Here the question is at which strain along [0001] under uniaxial stress the uniaxial stress of Rb4VGaF12 (P-3m1) comes to −0.207 GPa (within 0.040 GPa). Calculations with PBEsol in GPAW provide the answer. Runs are available at -3, -1.5, +1.5 and +3 % and at no other settings.

Our first calculation was done at +3 %. It yields 0.333 GPa. The value so far is too high. Since more stretching needs more tensile stress, the next run moved to −1.5 %, which gave −0.208 GPa. That result lies within the tolerance, and no further runs were needed. The search took two runs in total. If we interpolate between the calculated points, a value of exactly −0.207 GPa corresponds to about −1.49 %.